At which pressure does the mean nearest-neighbour distance of SiC (wurtzite) reach 1.8829 Å, within 0.0020 Å? We answer this with PBEsol calculations in Quantum ESPRESSO. The available settings are 0, 5, 10 and 20 GPa. No other settings can be run.

First run: 10 GPa, giving 1.8574 Å. The value so far is too low. Since pressure usually brings the atoms closer together, the next setting is 5 GPa. It gives 1.8697 Å. A straight line through the last two points gives about -0.4 GPa. The nearest available setting is 0 GPa. It yields 1.8830 Å. The value is close enough. The search ends after three runs.

The table below lists all runs in the order they were made.

| pressure (GPa) | mean nearest-neighbour distance (Å) |
|---|---|
| 10 | 1.8574 |
| 5 | 1.8697 |
| 0 | 1.8830 |